Target: a mean nearest-neighbour distance of 2.8210 Å, within 0.0400 Å. Candidates: 10 crystals that contain indium. Each is calculated in turn with revPBE in SIESTA.

Known mean atomic mass for each candidate:

| candidate | mean atomic mass (u) |
|---|---|
| InAg3 (P-6m2) | 109.6 |
| Sc2InN3 (P-3m1) | 41.1 |
| InAgPCl (P3m1) | 72.3 |
| GaInP2 (P-4m2) | 61.6 |
| InCuO (Aem2) | 64.8 |
| InBN2 (P3m1) | 38.4 |
| Zr2InNiAu (Cmmm) | 110.6 |
| InAg6Sn (P4/mmm) | 110.1 |
| In4TeSe2S (Cm) | 97.1 |
| In8CoCuPd2 (P422) | 104.5 |

Among crystals that contain indium, those with a higher mean atomic mass mostly have a larger mean nearest-neighbour distance. The search uses this. Starting with GaInP2 gives a mean nearest-neighbour distance of 2.4790 Å. Too low. Next is a crystal with a higher mean atomic mass, InAgPCl at 72.3 u. Result: 2.5361 Å. The result is below the target. In4TeSe2S has a higher mean atomic mass (97.1 u) and is tried next. It gives 2.8477 Å. In4TeSe2S gives 2.8477 Å, which meets the target. Total: three runs.